To establish the strain along [11-20] under uniaxial stress that gives Mo2TeS3 (P3m1) a transverse strain of −0.219 %, within 0.020 %, a series of rVV10 calculations is run in the unnamed plane-wave code. Calculations are available only at -1, -0.5, +0.5 and +1 %.

Initially, a run is made at −1 %. It returns 0.210 %.

The value obtained so far is too high. Since a crystal that is stretched in one direction usually shrinks across it, the next setting is +0.5 %, which gives −0.108 %.

On a linear estimate from the last two points, the target would be met at about +1.02 %. A run at +1 %, the nearest setting available, gives −0.215 %.

This is within the tolerance of the target, and the search ends here.